At what share of Li replaced by Na does the lattice parameter b of Li2TaNbO6 (Amm2) come to 6.9105 Å, within 0.0200 Å? To answer this, we carried out SevenNet-0+D3(BJ) calculations with SevenNet 0.13.0. Runs could be performed only at 0, 25, 50, 75 and 100 %.

A first run at 25 % gives 6.7829 Å. This is too low, and a single run does not show in which direction to move, so a second run was made at 50 %. It gives 6.9185 Å. This value is close enough to the target of 6.9105 Å, and no further runs are needed.